# Searching among crystals of space group P4mm that contain ruthenium for a crystal with a given density

I want to find, among 9 crystals of space group P4mm that contain ruthenium, one with a density of 9.8 g/cm³ within 0.1 g/cm³. Each candidate is calculated separately with r2SCAN in the unnamed code. For every candidate the mean atomic mass is known beforehand:

| candidate | mean atomic mass (u) |
|---|---|
| AlRhRuW | 103.70 |
| TiTaAlRu | 89.22 |
| NbGaRhRu | 91.65 |
| TiPtRu3Si5 | 68.66 |
| TiTaNbRu3 | 104.16 |
| ZrTaNbRu3 | 111.38 |
| HfTaNbRu3 | 125.93 |
| Al3NiPtRu | 72.63 |
| NbAlRhRu | 80.97 |

In earlier results for crystals of space group P4mm that contain ruthenium, the density is mostly higher when the mean atomic mass is higher. This tells me which candidate to try.

First I calculate TiTaAlRu: 9.3 g/cm³.

To bring the value up I need a higher mean atomic mass, so I calculate AlRhRuW (103.70 u) and find 12.3 g/cm³.

The straight line through the last two results crosses the target at a mean atomic mass of about 91.63 u. I therefore calculate NbGaRhRu (91.65 u), which gives 10.4 g/cm³.

Answer: no match found. Going by the results so far and the rule I followed, the mean atomic mass of the wanted crystal should lie between 89.22 u and 91.65 u. No untried candidate falls in this interval. The nearest value came from TiTaAlRu, with 9.3 g/cm³.